We want a crystal with a longitudinal speed of sound of 6.982 km/s, to within 0.100 km/s, from a list of 12 crystals that contain oxygen. The calculations, with rigid-ion Morse in LAMMPS 22 Jul 2025, go one candidate at a time. To guide the choice, the table below gives the mean atomic mass of each candidate, which is known in advance.

```
candidate	mean atomic mass (u)
TiSiGe2O8 (Cmmm)	29.1
Si3GeO8 (P2/m)	23.7
SrMgTi2O6 (Fm-3m)	30.4
Zr2TiSiO8 (C2/m)	32.2
Ti2GeSnO8 (P-1)	34.6
GeSnO4 (Cmmm)	42.6
SnO2 (Pbca)	50.2
TiO2 (Pbcn)	26.6
Mg2SnO4 (Imma)	33.0
Ba2SrTi3O9 (Cmmm)	43.3
BaZrTi2O7 (Imma)	39.7
Ca2ZrTiO6 (C2/m)	31.5
```

The choice of candidates is guided by what earlier results show for crystals that contain oxygen: a higher mean atomic mass usually comes with a lower longitudinal speed of sound. The first candidate is Ti2GeSnO8, whose longitudinal speed of sound comes out at 8.738 km/s. Too high, so we move to a higher mean atomic mass. The choice is Ba2SrTi3O9, whose mean atomic mass is 43.3 u, and its result is 7.040 km/s. With this, the target of 6.982 km/s is met within the tolerance, and the search among the crystals is over.